### Crystals of space group R-3m with a prescribed Young's modulus

Among 10 crystals of space group R-3m, we look for one with a Young's modulus of 47 GPa, to within 10 GPa. Candidates are calculated one after another with GFN1-xTB in tblite 0.8.0.

The following table lists the mean nearest-neighbour distance of each candidate, known from earlier calculations.

```
candidate,mean nearest-neighbour distance (Å)
C,1.419
ZrSi5N8,1.862
CuAg3I4,3.004
GeSn4,2.695
In4AsP3,2.690
TiSi5N8,1.835
ZrTi4N5,2.094
HfTi4N5,2.097
Ti5C2N3,2.076
HfSi5N8,1.859
```

Earlier results for crystals of space group R-3m show that those with a larger mean nearest-neighbour distance mostly have a lower Young's modulus. This guides the choice of the next candidate.

1. We start with C. The result is 275 GPa.
2. Too high, so a larger mean nearest-neighbour distance is chosen: HfTi4N5, at 2.097 Å. Result: 281 GPa.
3. HfTi4N5 breaks the rule of thumb: its result is further from the target. Other factors than the mean nearest-neighbour distance matter here. The search continues. Since the value exceeds the target, we move to a larger mean nearest-neighbour distance and take GeSn4, whose mean nearest-neighbour distance is 2.695 Å. The result is 50 GPa.

This is the crystal that was looked for. The search took three runs.